## Tuning the volume per atom of GaIn4Sb5 (Imm2) through the strain along [001] under uniaxial stress

The aim of this part is to find the strain along [001] under uniaxial stress at which the volume per atom of GaIn4Sb5 (Imm2) reaches 35.031 Å³, to within 0.030 Å³, using PBE calculations in VASP. Only the settings -2.4, -1.2, 0, +1.2 and +2.4 % were available for the runs.

Starting at +2.4 %, the calculation returns 35.442 Å³. It is known that stretching a crystal usually gives it more volume. As the current value was too high, this pointed towards 0 %, and that run returned 35.147 Å³. Drawing a straight line through the last two results, the target would be reached at about −0.9 %. The closest setting available is −1.2 %, and it gives 35.014 Å³. Since this result lies within the tolerance, the search was complete after three runs.